### Setting the band gap of ScAlN2 (P4/mmm) through the biaxial strain in the (110) plane

The question is at which biaxial strain in the (110) plane the band gap of ScAlN2 (P4/mmm) reaches 1.660 eV, within 0.006 eV. It is answered by calculations with G0W0@PBE in ABINIT 10.8.3. Structural relaxation preceded the calculations and was carried out with PBE. At settings other than -2, -1, 0, +1 and +2 %, no runs could be done.

The search begins at 0 %, where the result is 1.712 eV. Being too high, the result calls for a change of setting whose direction is not yet known. The run at -2 % gives 1.605 eV. A straight line through the last two runs reaches the target at about -1.0 %. The nearest available setting is -1 %, which gives 1.659 eV. This result is close enough to the target of 1.660 eV, so the search stops here, after three runs in total.